# Finding the biaxial strain in the (001) plane that gives AlN (zinc blende) a target maximum zone-centre phonon frequency without LO shift

The aim is to find the biaxial strain in the (001) plane that brings the maximum zone-centre phonon frequency without LO shift of AlN (zinc blende) to 641.25 cm⁻¹, with a tolerance of 2.00 cm⁻¹. Runs were done with PBE in the unnamed code. Apart from -1.6, -0.8, 0, +0.8 and +1.6 %, no settings are accessible to the runs.

A first calculation was made at 0 %, giving 635.25 cm⁻¹. Because the value lies below the target and the direction is unknown after one run, a run at −1.6 % followed. It gives 659.62 cm⁻¹.

The target is bracketed by −1.6 % and 0 %. At −0.8 %, which lies between them, 647.60 cm⁻¹ is obtained. The closest result is 635.25 cm⁻¹, obtained with 0 %, and it is still outside the tolerance. The target of 641.25 cm⁻¹ lies between the results for −0.8 % and 0 %, which are neighbouring settings, so no further setting can be tried. Linear interpolation gives about −0.39 % as the point where the target would be reached.